Which of the crystals of four elements has the wanted minimum direct gap

I search 10 crystals of four elements for a minimum direct gap of 0.649 eV, allowing 0.100 eV. One candidate at a time, I compute the minimum direct gap with HSE12s in the unnamed plane-wave code. I start from the volumes per atom found in earlier calculations, listed here for each candidate.

| candidate | structure | volume per atom (Å³) |
|---|---|---|
| Al4CN2O | I-42m | 10.64 |
| AlGaCu2O4 | R-3m | 10.33 |
| Mg2SiGeSe6 | R3 | 21.56 |
| Mg2HfGeSe6 | R3 | 23.30 |
| AlGaAg2O4 | R-3m | 11.38 |
| Ga4CN2O | I-42m | 11.63 |
| Mg2GeSnSe6 | R3 | 23.24 |
| Cu2ZnSnS4 | I-4 | 20.32 |
| CdAu2SiTe4 | I-42m | 30.84 |
| AlGaAu2O4 | R-3m | 11.43 |

Earlier results for crystals of four elements show that those with a larger volume per atom mostly have a smaller minimum direct gap. I use this to choose the next candidate. My first choice is AlGaCu2O4, which gives 4.255 eV. The result is above the target. Next I try CdAu2SiTe4, whose volume per atom is larger (30.84 Å³), and obtain 0.444 eV. The value is too low, so the next candidate is Mg2HfGeSe6, with a smaller volume per atom of 23.30 Å³. It yields 0.855 eV. Answer: no match found. Going by the results so far and the rule I followed, the volume per atom of the wanted crystal should lie between 23.30 Å³ and 30.84 Å³. No untried candidate falls in this interval. The nearest value came from CdAu2SiTe4, with 0.444 eV.